Calculations with GFN1-xTB (tblite 0.8.0) were used to establish which biaxial strain in the (0001) plane brings the density of SiGe2Sn (P6_3mc) to 4.74 g/cm³, with a tolerance of 0.01 g/cm³. Runs are restricted to -1.6, -0.8, 0, +0.8 and +1.6 %.

Starting at 0 %, the calculation yields 4.71 g/cm³.

Because stretching a crystal usually lowers its density, a result that is too low points to -0.8 % as the next setting. That run gives 4.76 g/cm³. The settings -0.8 % and 0 % are neighbours among those available, and the target of 4.74 g/cm³ lies between their results. Neither result is within the tolerance, however. The closer of the two is -0.8 %, with 4.76 g/cm³, and a straight line between the two results reaches 4.74 g/cm³ at about -0.48 %.